Using GFN1-xTB in tblite, we calculate the change in volume per atom of 9 point defects in crystals that contain gallium one by one until a value of 1.21 %, within 0.09 %, is found.

The distance to the site's neighbours of each candidate is known from earlier calculations and is listed below.

| candidate | crystal structure | defect | mean distance to neighbours (Å) |
|---|---|---|---|
| Al2GaAs2P | Pm | Se-doped, cell of 24 atoms | 2.52 |
| Ga3InAs4 | P-43m | Cd-doped, cell of 32 atoms | 2.67 |
| Al2Ga3As2P3 | Cm | 16.7% Hg | 2.67 |
| Al2GaAs3 | Imm2 | 25% Si | 2.33 |
| Ga4As3P | Amm2 | Te-doped, −1.5% biaxial strain in the (001) plane, cell of 32 atoms | 2.71 |
| Al2Ga4As5N | Pm | Sn-doped, cell of 24 atoms | 2.59 |
| AlGa3O6 | R3 | Si-doped, cell of 40 atoms | 1.86 |
| GaAlAs2 | Cm | Ge-doped, cell of 36 atoms | 2.55 |
| Ga3In3As4P2 | Pm | Si-doped, cell of 24 atoms | 2.55 |

For point defects in crystals that contain gallium, earlier results indicate that the change in volume per atom is mostly larger where the distance to the site's neighbours is larger. This trend guides the search.

As the first candidate, Cd-doped Ga3InAs4 has a change in volume per atom of 1.35 %. Since the result exceeds the target, the next candidate has a smaller distance to the site's neighbours. This is Ge-doped GaAlAs2 (2.55 Å), which gives 1.27 %. This matches the target of 1.21 %, so the search ends with this crystal.